Target mean nearest-neighbour distance for ZrB2 (P6/mmm): search over share of Zr replaced by Ta

The aim is to find the share of Zr replaced by Ta at which ZrB2 (P6/mmm) has a mean nearest-neighbour distance of 2.037 Å, to within 0.003 Å. Calculations use PBE in GPAW. Calculations can be done at 0, 33.3, 66.7 and 100 % only, which sets the resolution of the answer.

The first run, at 0 %, gives 2.067 Å. Run one was made at the edge of the available settings. Its value was too high, which leaves settings on one side only. Setting 66.7 % comes next and gives 2.017 Å. Drawing a straight line through the last two points gives about 40 %. The nearest setting we can use, 33.3 %, yields 2.035 Å. This is within the tolerance, so the search stops here.